### Target band gap in crystals of space group I-4

Goal: a band gap of 5.64 eV, within 0.20 eV, among 15 crystals of space group I-4. Method mBJ, program VASP 6.6.1, one crystal per run. Input structures: relaxed with r2SCAN.

Mean atomic mass is available for every candidate:

```
candidate   mean atomic mass (u)
SrCaTaGaO6                  47.4
SnSiO4                      35.1
YAlIn2N4                    50.2
Sc2TaVO8                    37.5
LiPbBO4                     41.3
CaZrTiPbO6                  48.2
CdAgAuSiS4                  71.7
Cd2SiGeAs4                  78.2
Al2CdS4                     42.1
MgHgPb2As4                 117.4
ScTaVAlO8                   36.0
BaCaZrHfO6                  54.3
LuV2BiO8                    51.2
Mg2GeSnP4                   45.5
Cd2GePbAs4                 100.5
```

The choice of candidates relies on earlier results for crystals of space group I-4, in which a higher mean atomic mass has mostly come with a smaller band gap.

LiPbBO4 first. Result 2.75 eV.

To bring the result up, SnSiO4 is calculated next, with a lower mean atomic mass of 35.1 u. It gives 5.62 eV.

Accepted as the crystal looked for. Total: two runs.